### Mo4Te5S3 (Cm): finding the right strain along [100] under uniaxial stress for a target volume per atom

This search looks for the strain along [100] under uniaxial stress that brings the volume per atom of Mo4Te5S3 (Cm) to 22.32 Å³ (tolerance 0.02 Å³). Calculations use rev-vdW-DF2 in Quantum ESPRESSO. The available settings are limited to -2.25, -1.5, -0.75 and 0 %, and the answer must be sought among these.

At 0 % the first run comes out at 22.60 Å³. −0.75 % is the next setting to try, since the current value is too high and stretching a crystal usually gives it more volume. It comes out at 22.46 Å³.

Drawing a straight line through the last two points puts the target near −1.50 %. So next is −1.5 %: 22.32 Å³. This falls within the tolerance of the target, and the search ends after three runs.